### TiTa2NbN4 (R3m): finding the pressure that gives a chosen mean nearest-neighbour distance

The question is which pressure gives TiTa2NbN4 (R3m) a mean nearest-neighbour distance of 2.140 Å, to within 0.001 Å. I answered it with PET-MAD-S 1.6 calculations in UPET. Runs are only available at 0, 2, 4, 6 and 8 GPa.

At 0 GPa the result is 2.148 Å. Pressure usually brings the atoms closer together. With the current value too high, that points to 4 GPa, and the run there gives 2.140 Å. This is within the tolerance, and the search is done.